Using the unnamed code with rVV10, a series of runs for WMoTe4 (P-6m2) was made to locate the strain along [1-100] under uniaxial stress that gives a minimum direct gap of 0.88 eV to within 0.01 eV. Only the settings -1.6, -0.8, 0, +0.8 and +1.6 % were accessible in the calculations.

A value of 0.83 eV is obtained in the first run, at 0 %. Because the value is too low and one point alone gives no direction, the next run is placed at +0.8 %. It yields 0.81 eV. A linear estimate from the last two points puts the target near -2.00 %, so the next run is at -1.6 %, the closest available setting. It yields 0.88 eV. Since this is within the tolerance, no further runs are needed, and the search is complete after three runs.